The question here concerns SiC (P3m1): what strain along [1-100] under uniaxial stress brings its band gap to 2.32 eV, give or take 0.01 eV? Calculations with r2SCAN, carried out in GPAW, provide the answer. For this question we are restricted to runs at 0, +1.2, +2.4 and +3.6 %.

The search opens with a run at 0 %, and the result is 2.40 eV.

The first run already used a setting at one end of the available range, and its value came out too high. Only settings on one side of it are therefore left to try, so the search moves on to +1.2 %, which gives 2.32 eV.

The result is close enough to the target value of 2.32 eV to fall within the tolerance, and the search is complete after two runs.